The question here is at which biaxial strain in the (001) plane the minimum direct gap of Si2Ge3SnN8 (Pm) reaches 2.44 eV, within 0.02 eV. I answered it with PBE calculations in CP2K. These calculations start from structures that had already been relaxed with r2SCAN. The calculations can only be done at 0, +1.2, +2.4 and +3.6 %.

I started at 0 %. This gives 2.48 eV.

A value above the target at the end of the range leaves only one direction open. The run with +2.4 % comes next and gives 2.31 eV.

The runs at 0 % and +2.4 % enclose the target. The setting +1.2 % lies between them. There the result is 2.43 eV.

This is within the tolerance. The search is complete.